For AlGaSbAs (R3m), the minimum direct gap is to be brought to 0.767 eV, within 0.001 eV, by choice of strain along [0001] under uniaxial stress. Each run is a calculation with SCAN in GPAW. The crystal structures had been relaxed with PBEsol beforehand. Only the following settings are available for calculation: -2, -1, 0, +1 and +2 %.

Starting at +2 % gives 0.598 eV.
The first run used a setting at one end of the range, and its value was too low. Only settings on one side remain, so the next run uses 0 %. It gives 0.734 eV.
The last step went the right way but not far enough, so the next run is at -1 %, further on. It gives 0.763 eV.
Since the last step fell short, -2 % is tried next. The result is 0.770 eV.
The search ends without a match. The neighbouring settings -2 % and -1 % give results on either side of 0.767 eV, and both lie outside the tolerance. The nearer of the two is -2 % (0.770 eV). Linear interpolation places the target at about -1.6 %.